Among 10 point defects in crystals that contain aluminium, a crystal with a defect formation energy of 0.44 eV, within 0.10 eV, is sought. Candidates are calculated one after another with r2SCAN, using VASP.

The following table gives, for each candidate, the maximum shift of a host atom taken from earlier calculations.

| candidate | crystal structure | defect | max. shift of a host atom (Å) |
|---|---|---|---|
| Al4InAs2P3 | R3m | P vacancy (next to 3 Al and 1 In), cell of 29 atoms | 0.728 |
| ScAl2GaSe6 | R3 | Ga-on-Al antisite (site 1 of 2), cell of 40 atoms | 0.047 |
| Al2In4SbAs5 | Cm | In-on-Al antisite (next to 4 As), cell of 36 atoms | 0.156 |
| Al2InPN2 | P3m1 | N vacancy (next to 3 Al and 1 In), cell of 23 atoms | 0.362 |
| ScAl2 | cubic Laves | Al vacancy, cell of 23 atoms | 0.095 |
| Al2CoRh | P4/mmm | Co vacancy, cell of 31 atoms | 0.048 |
| TaNb2Al9 | Immm | H interstitial, cell of 37 atoms | 0.067 |
| ScAl2BiO6 | R3 | Al vacancy (site 2 of 2), cell of 39 atoms | 0.298 |
| Al4CuRu | R-3m | Cu-on-Ru antisite, cell of 24 atoms | 0.033 |
| AlInCdTe4 | I-4 | Cd vacancy, cell of 34 atoms | 0.297 |

Earlier results for point defects in crystals that contain aluminium show that those with a larger maximum shift of a host atom mostly have a higher defect formation energy. This guides the choice of candidates.

The first crystal taken up is the N vacancy in Al2InPN2, and its defect formation energy is found to be 3.34 eV. As the value is too high, a candidate with a smaller maximum shift of a host atom is selected, namely the In-on-Al antisite in Al2In4SbAs5, with 0.156 Å. Its result is 0.41 eV. The crystal thus meets the target of 0.44 eV, and the search concludes.